### Finding the strain along [0001] under uniaxial stress at which Al2AsP (P3m1) reached a chosen mean nearest-neighbour distance

Our goal was a mean nearest-neighbour distance of 2.403 Å, within 0.001 Å, for Al2AsP (P3m1). The question was which strain along [0001] under uniaxial stress gave this, and we found out by calculation with SevenNet-l3i5 in SevenNet. We could only run calculations at -2.4, -1.6, -0.8 and 0 %, so we limited the search to these settings.

Our first run was at 0 %. It gave 2.407 Å.

At this point the value was too high. We knew that stretching a crystal usually moves its atoms apart, so we chose -1.6 % as the next setting, on the side that this pointed to. It gave 2.398 Å.

Using a linear estimate from the last two runs, we expected the target at about -0.71 %. The run at -0.8 %, the nearest available setting, gave 2.403 Å.

Since this was close enough to the target of 2.403 Å, no further runs were needed.